Finding the biaxial strain in the (001) plane that gives Zr2Ru3MoSi3 (Amm2) a prescribed density

The density of Zr2Ru3MoSi3 (Amm2) is to be brought to 8.17 g/cm³, with a tolerance of 0.01 g/cm³, by varying the biaxial strain in the (001) plane. All values are obtained from PET-OMAD-S calculations in UPET 0.3.1. The settings at which a calculation may be performed are restricted to -0.75, 0, +0.75 and +1.5 %.

First, the calculation is carried out at -0.75 %. The result is 8.31 g/cm³.

It is known that stretching a crystal usually lowers its density. With the current value too high, the setting is therefore moved to +0.75 %, and 8.17 g/cm³ is obtained.

The result agrees with the target within the tolerance, so the search is stopped after two runs.